The task is to find the strain along [001] under uniaxial stress at which Si3Ge3Sn2 (Cm) has a volume per atom of 24.365 Å³, within 0.010 Å³. Calculations with LDA in SIESTA provide the answer. Only the settings -0.8, 0, +0.8 and +1.6 % are available for runs.

The search begins at -0.8 %, which gives 24.131 Å³.

The current value is too low. From physics we know that stretching a crystal usually gives it more volume, so +0.8 % is the sensible next choice. It yields 24.266 Å³.

From a linear estimate, the target lies at about +1.97 %. You run the nearest setting, +1.6 %, which gives 24.359 Å³.

The value is within the tolerance, and the search ends after three runs.